**NiRu (R-3m): adjusting the thickness of a film with (11-20) faces to obtain a set density of states near the Fermi level**

The question was at which thickness of a film with (11-20) faces NiRu (R-3m) would have a density of states near the Fermi level of 1.797 states/eV per atom, to within 0.020 states/eV per atom. Calculations with PBE in VASP were used to answer it. The only settings at which runs could be carried out were 5.2, 6.6, 7.9 and 9.2 Å.

I started at 5.2 Å, which gave 2.173 states/eV per atom. The value from the first run was too high, and that run had been made at one end of the range of settings. This left only settings on one side, and of these 6.6 Å was run next, giving 1.857 states/eV per atom. The last step had gone in the right direction but not far enough, so the next run was at 9.2 Å, further on. This gave 1.809 states/eV per atom. The result was within the tolerance, and the search ended here after three runs.